Target: a volume per atom of 17.647 Å³ within 0.700 Å³, among 16 crystals that contain scandium. Each candidate was calculated individually with r2SCAN using the unnamed code. Each candidate is listed below with its mean atomic mass, which was available before the search.

\begin{tabular}{lrr}
\hline
candidate & structure & mean atomic mass (u) \\
\hline
ScAl & CsCl type & 35.97 \\
ScAl2 & cubic Laves & 32.97 \\
Sc2Al & I4/mmm & 38.96 \\
ScH & I4/mmm & 22.98 \\
ScTl & rock salt & 124.67 \\
ScAl3N4 & P1 & 22.74 \\
Sc2F & P4\_2/nmc & 36.30 \\
ScAgGe3 & cubic perovskite & 74.14 \\
ScTl2Co3 & P6/mmm & 105.09 \\
NaScTl2F6 & Fm-3m & 59.07 \\
NaScTe2 & P4/mmm & 80.79 \\
Cs2NaScCl6 & Fm-3m & 54.65 \\
Cs3Sc2Br9 & P6\_3/mmc & 86.27 \\
KScSe2 & P4/nmm & 60.50 \\
Sc2C & R-3m & 33.97 \\
ScIn3 & Cu3Au type & 97.35 \\
\hline
\end{tabular}

The choice of candidates relied on earlier results for crystals that contain scandium, in which the volume per atom is mostly larger where the mean atomic mass is higher. The search starts with NaScTe2, which gives 27.395 Å³. This is above the target, so a crystal with a lower mean atomic mass was chosen next: Sc2C, whose mean atomic mass is 33.97 u. It gives 17.726 Å³. Sc2C yields 17.726 Å³ and thus reaches the target of 17.647 Å³ after two runs.